Screening crystals of four elements for a specified density

Find, among 10 crystals of four elements, one with a density of 2.7 g/cm³ within 0.3 g/cm³. Each candidate is calculated in turn with PBEsol in VASP.

Each candidate's mean atomic mass is available from the start:

| candidate | structure | mean atomic mass (u) |
|---|---|---|
| Cs6ZnSnSe6 | Cm | 104 |
| ScTaPb2O6 | Imm2 | 74 |
| SrCaCd4Bi4 | P2/m | 141 |
| MgZnAsCl | P3m1 | 50 |
| KAlRu2O6 | Imm2 | 36 |
| NaLi3Cr2O8 | C2/m | 20 |
| WMoSi2Ge2 | P4mm | 80 |
| SrCaPI | Pmm2 | 71 |
| Hg4Pb2Te3S3 | P3m1 | 141 |
| CuAg2PdSn2 | Immm | 104 |

Use the trend found earlier for crystals of four elements: a higher mean atomic mass mostly means a higher density.

The search begins with Hg4Pb2Te3S3, giving 7.1 g/cm³. Since the value is too high, SrCaPI follows, its mean atomic mass being lower at 71 u. It yields 2.9 g/cm³. This is the one looked for. It agrees with 2.7 g/cm³ within the tolerance.